### Setting the band gap of Ge3SnSe4 (single layer) by variation of biaxial strain in its plane

Target: band gap of Ge3SnSe4 (single layer) equal to 1.25 eV, within 0.01 eV. The biaxial strain in its plane needed is found from PBE calculations in VASP 6.6.1. No settings other than -1.6, -0.8, 0, +0.8 and +1.6 % can be run.

Run 1, at 0 %: 1.09 eV. Below target. To learn the direction, +0.8 % is tried next: 1.22 eV. The value moved toward the target without reaching it. At +1.6 %, further along, 1.25 eV is obtained. This falls within the tolerance, so no further settings were tried.